Among 8 point defects in crystals that contain oxygen, the one with a change in volume per atom of 5.34 %, within 0.10 %, is sought. The change in volume per atom is calculated for one candidate at a time with AM05 in VASP 6.6.1.

Values of distance to the site's neighbours from earlier calculations are given below for all candidates.

```
candidate  crystal structure                      defect  mean distance to neighbours (Å)
SiSn6O8                F-43m                    16.7% Ge                            1.881
RuO2                  rutile                    12.5% Bi                            2.170
TiSiO4                  Cmmm                     12.5% F                            2.063
AlBiO3                   R3c  In-doped, cell of 40 atoms                            2.113
TiNbPb2O6               Pmm2                     8.33% N                            2.056
ZnO                rock salt                     12.5% Y                            2.246
CsAlO2                 Fd-3m  Cl-doped, cell of 32 atoms                            2.365
ZrO2                P4_2/nmc  La-doped, cell of 24 atoms                            2.379
```

In earlier results for point defects in crystals that contain oxygen, the distance to the site's neighbours and the change in volume per atom mostly increase together. This relation, limited to point defects in crystals that contain oxygen, served as a guide in the search.

1. The search is started with SiSn6O8 with 16.7% Ge, which gives -2.15 %.
2. This result is too low, so a crystal with a larger distance to the site's neighbours is taken next: ZnO with 12.5% Y, with a distance to the site's neighbours of 2.246 Å. It gives 8.73 %.
3. Based on a straight line through the last two values, the target lies at a distance to the site's neighbours of approximately 2.132 Å. The closest candidate not yet calculated is In-doped AlBiO3, at 2.113 Å, and its result is 4.14 %.
4. Assuming a linear relation between the last two points, the target corresponds to a distance to the site's neighbours of roughly 2.148 Å. Among the candidates left, RuO2 with 12.5% Bi is closest at 2.170 Å, and it yields 5.31 %.

This crystal is thus the one sought, and no further candidates were calculated. In total, four runs were made.